# Adjusting pressure to reach a target lattice parameter a in KScNb2O6 (P4/mmm)

We want the pressure at which KScNb2O6 (P4/mmm) has a lattice parameter a of 3.992 Å, to within 0.006 Å. The runs below use MACE-MPA-0 in MACE 0.3.16. For this question, the choice is limited to 0, 5, 10, 15 and 20 GPa, since those are the only settings at which runs are possible.

Run 1 is at 0 GPa and yields 4.031 Å.

The current value is too high, and pressure usually shortens the lattice parameters. This points to 10 GPa as the next setting. The run gives 3.962 Å.

A straight line through the last two runs reaches the target at about 5.7 GPa. The nearest available setting is 5 GPa, which gives 3.994 Å.

That result is close enough to the target, and the search ends.